Among 12 crystals that contain lanthanum, we look for a volume per atom of 11.83 Å³, allowing 0.70 Å³. Candidates are calculated one after another with LDA in VASP 6.6.1. The table below gives the known mean atomic mass of every candidate.

```
candidate                  mean atomic mass (u)
LaTe (CsCl type)                            133
LaNi2Ge2 (I4/mmm)                            80
NaLaMnMoO6 (Cm)                              41
LaAuSb2 (P4/nmm)                            145
LaMgO3 (cubic perovskite)                    42
LaSe (rock salt)                            109
LaCuSb2 (P4/nmm)                            111
LaPd3B (Pm-3m)                               94
LaSbTe (P4/nmm)                             129
LaN (zinc blende)                            76
LaGaO3 (cubic perovskite)                    51
La3Ag (Cu3Au type)                          131
```

In earlier results for crystals that contain lanthanum, candidates with a higher mean atomic mass were mostly those with a larger volume per atom. This informs which one we try next. The first candidate is LaN, with a volume per atom of 20.85 Å³. The value is above the target. The next candidate should have a lower mean atomic mass. LaMgO3 has 42 u, and it gives 11.42 Å³. This crystal fits the search, and no further candidates need to be checked.